Among 10 crystals of space group R3m, I searched for one whose minimum optical phonon frequency is 30 cm⁻¹ to within 2 cm⁻¹. Each candidate was calculated separately with PET-OMat-S in UPET. I start from the bulk modulus of the candidates, which earlier calculations have already determined. The values are listed below.

| candidate | bulk modulus (GPa) |
|---|---|
| Al2NiCu4Ag | 133 |
| Al4CoAs4Se | 61 |
| AlHgSbSe | 42 |
| Al5Ga2N7 | 184 |
| AlB3As2P2 | 107 |
| Si6SnC7 | 186 |
| CdSiAs2 | 51 |
| In5Sb3As2 | 40 |
| VSi4C5 | 203 |
| Co3NiRu | 198 |

I guide the choice by a trend seen in earlier results for crystals of space group R3m: those with a higher bulk modulus mostly have a higher minimum optical phonon frequency.

My first calculation was for Al5Ga2N7. It gave 83 cm⁻¹. Since the value exceeds the target, I took Al4CoAs4Se, whose bulk modulus is lower at 61 GPa. The result was 44 cm⁻¹. To bring the value down, I picked In5Sb3As2, with a lower bulk modulus (40 GPa), and got 21 cm⁻¹. The two latest results, joined by a straight line, point to a bulk modulus of roughly 48 GPa. I chose CdSiAs2, whose bulk modulus of 51 GPa is closest, and got 50 cm⁻¹. A straight line through the last two results puts the target at a bulk modulus of about 43 GPa. Of the remaining candidates, AlHgSbSe comes nearest (42 GPa), and it gave 29 cm⁻¹. This is the crystal the search was meant to find, and no further candidates need checking.